Using PBEsol in VASP 6.6.1, we will search for the biaxial strain in the (100) plane at which the mean nearest-neighbour distance of AlGaInBiSb4 (Aem2) comes to 2.7213 Å, allowing a deviation of 0.0010 Å. In this tutorial, the only settings we can run are -3, -2, -1 and 0 %.

To begin, a run at -3 % yields 2.7175 Å. So far the value is too low. Since stretching a crystal usually moves its atoms apart, the next setting should lie on the side this points to, so we try -2 %. It gives 2.7237 Å. Since -3 % and -2 % are neighbouring settings and their results lie on opposite sides of 2.7213 Å, there is nothing in between to try, and neither result is within the tolerance. The best we can report is -2 %, with 2.7237 Å. Linear interpolation between the two gives about -2.4 % as the point where the target would be reached.